Finding the strain along [100] under uniaxial stress that gives WAs2 (C2/m) a chosen volume per atom

For WAs2 (C2/m), we look for the strain along [100] under uniaxial stress at which the volume per atom equals 17.943 Å³ within 0.020 Å³. Each run uses PBE in SIESTA 5.4.2. The calculations cover only the settings -1.5, 0, +1.5 and +3 %.

The search opens with a run at −1.5 %. It yields 17.495 Å³. So far the value is too low. Given that stretching a crystal usually gives it more volume, the search turns to +1.5 %, where the calculation yields 17.782 Å³. From a linear estimate through the last two points, the target lies at about +3.2 %. At +3 %, the closest available setting, the calculation gives 17.934 Å³. The value falls within the tolerance, which concludes the search.